At what share of N replaced by O does the density of states near the Fermi level of TaWN2 (P-6m2) come to 0.364 states/eV per atom (within 0.006 states/eV per atom)? To find out, we ran LAK calculations in VASP 6.6.1. All geometries were relaxed with r2SCAN beforehand. The available settings are 0, 5.56, 12.5 and 25 %, and no others can be run.

The first run, at 0 %, gives 0.396 states/eV per atom. The first run already used the setting at one end of the range, and the result came out too high. That leaves only the settings on one side, so the next run uses 5.56 %, which gives 0.366 states/eV per atom. This falls inside the tolerance, so the search is finished.